# Finding the biaxial strain in the (100) plane that gives NbAlO4 (C2/m) a chosen band gap

This section finds the biaxial strain in the (100) plane at which the band gap of NbAlO4 (C2/m) comes to 3.434 eV, within 0.006 eV, using calculations with PBE in Quantum ESPRESSO. Calculations are available only at 0, +1.5, +3 and +4.5 %.

The first run, at 0 %, gives 3.580 eV. The search began at the end of the range of settings, where the result came out too high. This leaves settings on one side only. With +1.5 % the calculation gives 3.501 eV. By a linear estimate from the last two runs, the target lies at about +2.8 %. The closest setting that can be used is +3 %, and it gives 3.444 eV. That moved toward the target without reaching it. The next run goes further, to +4.5 %, and gives 3.415 eV. Neither +3 % nor +4.5 % gives a result within the tolerance, even though they are neighbours and the target of 3.434 eV lies between their results. The closer one is +3 %, at 3.444 eV. A straight-line estimate puts the target at about +3.5 %.